The aim is to find the biaxial strain in the (0001) plane at which AlBN2 (R3m) has a transverse speed of sound of 6.66 km/s to within 0.03 km/s, using PBEsol in Quantum ESPRESSO 7.5. We can carry out calculations at -1.5, 0, +1.5 and +3 %, and at no other settings.

At 0 % the result is 6.57 km/s. The value lies below the target, so a second point at +3 % was calculated to fix the direction. It gives 5.89 km/s. Wrong direction: the other side, at -1.5 %, yields 6.65 km/s. That meets the tolerance, and the search finishes after three runs.